It was to be found at which biaxial strain in the (0001) plane the maximum zone-centre phonon frequency without LO shift of InSe (R3m) comes to 221 cm⁻¹, within 1 cm⁻¹. For this, calculations were run with PBE+D3(BJ) in GPAW. The answer has to be looked for among -0.75, 0, +0.75 and +1.5 %, since runs are possible at these settings only.

The search was started at 0 %, where 224 cm⁻¹ was obtained. Too high a value was obtained, and one run does not show which way to go. A second run at −0.75 % gave 227 cm⁻¹. From a straight line through the last two runs, the target is expected at about +0.75 %. The closest available setting is +0.75 %, and it gave 221 cm⁻¹. This agrees with the target of 221 cm⁻¹ within the tolerance. In total, three runs were made.

The runs referred to above are summarised in the following table, in the order in which they were performed.

| strain (%) | max. phonon at Γ, no LO shift (cm⁻¹) |
|---|---|
| 0 | 224 |
| −0.75 | 227 |
| 0.75 | 221 |